Among 11 crystals of space group Imm2, one with a Debye temperature of 253.59 K, within 4.00 K, is sought. The Debye temperature is calculated for one candidate at a time at the Stillinger-Weber level with LAMMPS 22 Jul 2025.

The mean atomic mass of each candidate, known beforehand, is listed below.

| candidate | mean atomic mass (u) |
|---|---|
| ZnCd2Hg2Te5 | 132.9 |
| Zn5Hg2Te6Se | 112.3 |
| ZnCd2Hg2S5 | 85.2 |
| Cd5Se4S | 91.0 |
| ZnCd4Te3Se2 | 105.6 |
| Cd4HgSe5 | 104.5 |
| ZnHg4Te5 | 150.6 |
| Zn5SeS4 | 53.4 |
| Cd2HgSeS2 | 94.8 |
| Zn4HgTeSe4 | 90.6 |
| Cd2HgTe2S | 118.8 |

The choice of candidates is guided by earlier results for crystals of space group Imm2, in which those with a higher mean atomic mass mostly show a lower Debye temperature. For ZnHg4Te5, chosen as the starting candidate, the Debye temperature is found to be 148.11 K. As the result is too low, Cd2HgSeS2 is calculated next, its mean atomic mass of 94.8 u being lower. It yields 257.47 K. This crystal is therefore the one sought, and the search was ended after two runs.